Finding the strain along [100] under uniaxial stress that gives K2S2ClO4F (Pm) a prescribed band gap

The question to be answered is at which strain along [100] under uniaxial stress the band gap of K2S2ClO4F (Pm) reaches 1.652 eV, within 0.007 eV. It is answered by calculations with PBEsol in Quantum ESPRESSO. Calculations can be carried out at the following settings only: -3, -2, -1 and 0 %.

First, the calculation is carried out at 0 %. The result is 1.791 eV. The first run was made at the extreme setting, and the value obtained is too high. Only settings on one side remain, so -2 % is taken next. It gives 1.701 eV.

The linear estimate from the last two runs is about -3.1 %. Since -3 % is the nearest available setting, it is chosen, and it gives 1.656 eV. The required value, 1.652 eV, is reproduced within the tolerance, and the search is concluded.